### The density across crystals of space group P-4m2: finding a match

In this exercise we look among 8 crystals of space group P-4m2 for one with a density of 5.70 g/cm³, within 0.20 g/cm³. The density is calculated for one candidate at a time with PBEsol in VASP. To guide the choice, the table below lists the mean atomic mass of each candidate, which is already known.

| candidate | mean atomic mass (u) |
|---|---|
| ZrTiNi2Sn2 | 82.32 |
| NaHfCuN2 | 58.61 |
| RbTiCuP2 | 51.77 |
| Li12MoTeN8 | 19.04 |
| Hg4Te3Se | 158.02 |
| Cu7Ag2Au3 | 104.29 |
| MgZn2Te3 | 89.64 |
| Y2MnFePb2 | 117.17 |

Earlier results for crystals of space group P-4m2 show that those with a higher mean atomic mass mostly have a higher density, and we use this to guide the choice of candidates. Our first choice is ZrTiNi2Sn2. Its density is 7.68 g/cm³. Since we are above the target, the next candidate should have a lower mean atomic mass. We choose RbTiCuP2, whose mean atomic mass is 51.77 u, and get 3.49 g/cm³. A straight line through the last two results puts the target at a mean atomic mass of about 67.88 u. Of the candidates left, NaHfCuN2 is closest, at 58.61 u. It gives 6.41 g/cm³. At this point the search comes to an end without finding the crystal it was meant to find. What we have learned so far, together with the guiding rule, narrows the expected mean atomic mass to the range from 51.77 u to 58.61 u, but no candidate left untried has a value in that range. Of all the crystals computed, NaHfCuN2 came closest, with 6.41 g/cm³.